For Y2TaNbO8 (C2), we vary the strain along [100] under uniaxial stress until the band gap matches 3.59 eV to within 0.01 eV, calculated with PBEsol in VASP. Calculations are available only at -2.4, -1.2, 0, +1.2 and +2.4 %.

The first run, at 0 %, gives 3.63 eV.
This is too high, and one run does not show which direction lowers it. A second run at +1.2 % gives 3.65 eV.
The last two results, joined by a straight line, meet the target at roughly -2.4 %. At -2.4 %, the nearest setting, the calculation yields 3.59 eV.
This value falls inside the tolerance, which concludes the search.